We want the biaxial strain in the (111) plane at which the volume per atom of ZnSe (zinc blende) comes to 22.120 Å³, give or take 0.060 Å³, and we are finding it with PBEsol in VASP 6.6.1. The available settings are -2, -1, 0, +1 and +2 %, and nothing in between can be run.

First up is the run at 0 %, which gives 22.403 Å³. Our current value is too high, and stretching a crystal usually gives it more volume. That tells us which side to search, so the next setting was -2 %, giving 21.811 Å³. From the last two points, a straight line hits the target at roughly -1.0 %. The closest setting on offer is -1 %, with a result of 22.106 Å³. We are now within the tolerance of the target, so no further runs are needed. In total the search took three runs.